Search for a target refractive index among crystals that contain indium

The target was a refractive index of 1.933, within 0.040, and the candidates were 8 crystals that contain indium. I calculated them one at a time with r2SCAN in the unnamed code. The crystal structures had been relaxed with PBEsol before these calculations. I started from the band gap values that earlier calculations had produced for the candidates:

| candidate | structure | band gap (eV) |
|---|---|---|
| GaInS3 | R-3 | 1.1 |
| AlInO3 | P6_3/mmc | 3.0 |
| GaInC3N6 | R3c | 2.5 |
| Sc3GaIn2N6 | C2/m | 2.2 |
| AlGa2InS6 | R3 | 1.7 |
| InBiS3 | R3c | 1.6 |
| Sc3Ga2InN6 | C2/m | 2.1 |
| In2C3N6 | R-3c | 2.6 |

In earlier results for crystals that contain indium, the refractive index was mostly lower when the band gap was larger, which I used to pick the next candidate. First I calculated Sc3Ga2InN6. Its refractive index was 2.840. That was too high, so I took a crystal with a larger band gap next: AlInO3, with a band gap of 3.0 eV. It gave 1.907. The result was within the tolerance, so the search among the crystals ended here after two runs.